Co2P (antifluorite): adjusting the biaxial strain in the (001) plane to set the density

To find the biaxial strain in the (001) plane at which Co2P (antifluorite) has a density of 7.14 g/cm³ (within 0.01 g/cm³), I ran PET-OMat-S calculations in UPET 0.3.1. We can run the calculations at 0, +0.75, +1.5 and +2.25 % and at no other setting.

I started at 0 %, which gives 7.22 g/cm³. So far the value is too high. The next setting follows from the fact that stretching a crystal usually lowers its density, which points to +0.75 %. Its result is 7.14 g/cm³. That meets the target within the tolerance, and the search ends there.